This search goes through 13 crystals that contain nitrogen looking for a formation energy of -0.3376 eV/atom, within 0.0600 eV/atom. We run PET-OMat-S in UPET 0.3.1 on one candidate at a time.

For each candidate, the mean nearest-neighbour distance is known from calculations done before. The values are:

| candidate | mean nearest-neighbour distance (Å) |
|---|---|
| TaW5N6 (P-6m2) | 2.2057 |
| Ti4TaN5 (P-6m2) | 2.1611 |
| Ga3InN4 (P-43m) | 2.0078 |
| B2AsN (R3m) | 1.7284 |
| Zr3CN2 (P2_1/m) | 2.2973 |
| Si3GeSn2N8 (C2) | 1.8034 |
| Ga3AsPN (P3m1) | 2.1983 |
| Sc2Al2GaInN6 (Cm) | 1.9754 |
| Cr4C3N (Pm-3m) | 2.0439 |
| Sc7InN8 (C2/m) | 2.2403 |
| NbCrMo4N6 (P3m1) | 2.1511 |
| HfTaCN (R3m) | 2.2361 |
| Al4PN3 (R3m) | 1.9590 |

Previous calculations on crystals that contain nitrogen show a pattern: where the mean nearest-neighbour distance is larger, the formation energy is mostly lower. This steers our choice.

The first candidate is HfTaCN, and it gives -1.1678 eV/atom.

Since we fell short, the next candidate is Ga3InN4, whose mean nearest-neighbour distance is smaller at 2.0078 Å. It comes out at -0.3356 eV/atom.

That matches the target of -0.3376 eV/atom, so this crystal is our answer and the search is done.